### Finding a crystal with a target transverse speed of sound among crystals that contain copper

Out of 9 crystals that contain copper, which has a transverse speed of sound of 3.08 km/s, within 0.05 km/s? I computed candidates one after another with PET-OMat-S in UPET.

The volume per atom of every candidate is already known from previous calculations:

| candidate | structure | volume per atom (Å³) |
|---|---|---|
| NiCuTe2 | R-3m | 19.602 |
| HfCoCu2Se4 | I-42m | 22.901 |
| CuPtIrRu | P4mm | 14.024 |
| InCo2CuO4 | C2/m | 11.016 |
| AlCu2Ag | P-3m1 | 14.260 |
| Ga2Cu2Pt | R3m | 14.424 |
| CuAgHgGeS4 | Ama2 | 22.435 |
| NiCu3 | Cu3Au type | 11.483 |
| In2Cu9Sn | P-3m1 | 14.359 |

For crystals that contain copper, previous calculations show volume per atom and transverse speed of sound mostly moving in opposite directions: a larger volume per atom, a lower transverse speed of sound. The choice follows from that.

First up: NiCu3, giving 2.55 km/s. As the value fell short of the target, InCo2CuO4, whose volume per atom is smaller at 11.016 Å³, was calculated next and gave 3.09 km/s. That is the one, so no further candidates need to be checked.